Which of 9 crystals of space group I4/mmm that contain aluminium has a maximum zone-centre phonon frequency without LO shift of 310.19 cm⁻¹, within 9.00 cm⁻¹? The maximum zone-centre phonon frequency without LO shift is calculated with PBEsol in VASP, one candidate at a time. The table below gives the bulk modulus of every candidate, taken from earlier calculations.

```
candidate,bulk modulus (GPa)
TaAl3,139.2
NbAl3,133.9
VAl3,127.6
Al3Ru2,191.4
Sc2AlInN4,209.4
TiAl4,95.7
Al4Pt,109.9
BaAl4,55.7
Al2InN3,221.7
```

The choice is guided by a trend seen in earlier results for crystals of space group I4/mmm that contain aluminium: where the bulk modulus is higher, the maximum zone-centre phonon frequency without LO shift is mostly higher.

For NbAl3, chosen first, the result is 360.92 cm⁻¹. The result is above the target. The next candidate should have a lower bulk modulus, and Al4Pt (bulk modulus 109.9 GPa) gives 330.01 cm⁻¹. A linear estimate places the target near a bulk modulus of 94.5 GPa. The next candidate is TiAl4 (95.7 GPa), the closest of those remaining, with a result of 304.80 cm⁻¹. With a result this close to 310.19 cm⁻¹, this crystal is the one looked for, and the search is complete.